## Finding the share of N replaced by C that gives TaNbVN3 (P-6) a chosen density

Goal of this search: a density of 9.25 g/cm³ for TaNbVN3 (P-6), with a tolerance of 0.02 g/cm³. The setting varied is share of N replaced by C. Calculations use PBEsol in Quantum ESPRESSO 7.5. Each run must use one of the listed settings. These are 0, 33.3, 66.7, 83.3 and 100 %.

At 0 %, the first run gives 9.69 g/cm³. At the end of the range, the first run gave a value that is too high. That leaves settings on one side only. Next is 33.3 %, which gives 9.45 g/cm³. A straight line through the last two runs reaches the target near 61 %. The closest available setting is 66.7 %. It gives 9.26 g/cm³. It meets the tolerance. In total the search took three runs.

The next table collects the runs described above. Their order is the order in which they were made.

| share replaced (%) | density (g/cm³) |
|---|---|
| 0 | 9.69 |
| 33.3 | 9.45 |
| 66.7 | 9.26 |